Crystals that contain selenium: search by minimum direct gap

The goal is to find, among 12 crystals that contain selenium, one with a minimum direct gap of 0.60 eV ± 0.08 eV. Each candidate is calculated with optB88-vdW in VASP 6.6.1. The table lists the mean nearest-neighbour distance of each candidate, taken from earlier calculations.

\begin{tabular}{lrr}
\hline
candidate & structure & mean nearest-neighbour distance (Å) \\
\hline
SnSeS & P3m1 & 2.67 \\
HgPb2SeS2 & P-3m1 & 2.93 \\
ThSe2 & Pnma & 3.00 \\
Zn4TeSe3 & P-43m & 2.51 \\
Al2TeSe & R3m & 2.57 \\
ZrSeO & P2\_13 & 2.31 \\
ZrSeS & P3m1 & 2.62 \\
Se2C & rutile & 1.71 \\
Li2Se & antifluorite & 2.60 \\
Cd4TeSe3 & P-43m & 2.71 \\
ZrSe2 & P4\_2/nmc & 2.70 \\
WSeS & P6\_3mc & 2.47 \\
\hline
\end{tabular}

Earlier results for crystals that contain selenium show that those with a larger mean nearest-neighbour distance mostly have a smaller minimum direct gap. This guides the choice of the next candidate.

Starting with ZrSeO, we obtain a minimum direct gap of 2.55 eV. Above the target, so the search turns to a larger mean nearest-neighbour distance. ThSe2, at 3.00 Å, yields 0.67 eV. This is the crystal the search was looking for.